This section seeks the biaxial strain in the (110) plane at which FeCo (CsCl type) attains a density of 8.545 g/cm³, to within 0.020 g/cm³, using LDA as implemented in the unnamed plane-wave code. Calculations are available only at 0, +1.5, +3 and +4.5 %, so the answer can be given only in terms of these settings.

The first setting tried is 0 %, which gives 9.018 g/cm³. The value obtained so far is too high, and since stretching a crystal usually lowers its density, the next run was placed at +1.5 %, which gave 8.859 g/cm³. A straight line through the last two runs reaches the target at about +4.5 %. The nearest available setting is +4.5 %, which gives 8.558 g/cm³. This falls within the tolerance around the target of 8.545 g/cm³, so the search closes after three runs.